## Search over biaxial strain in the (110) plane for a target mean nearest-neighbour distance of MgZnTe2 (P-4m2)

The mean nearest-neighbour distance of MgZnTe2 (P-4m2) should reach 2.733 Å within 0.001 Å. The biaxial strain in the (110) plane is varied to find the point. Method: PBE, program: CP2K. Calculations can be done for 0, +0.8, +1.6 and +2.4 % and for no other settings.

Starting point: 0 %. Result: 2.731 Å. The value so far is too low. It is known that stretching a crystal usually moves its atoms apart. So the next setting is +0.8 %. It gives 2.737 Å. Result: no available setting fits. The target of 2.733 Å falls between 0 % and +0.8 %. Neither result is within the tolerance. Best result: 0 %, with 2.731 Å. A straight line between the two would hit the target near +0.27 %.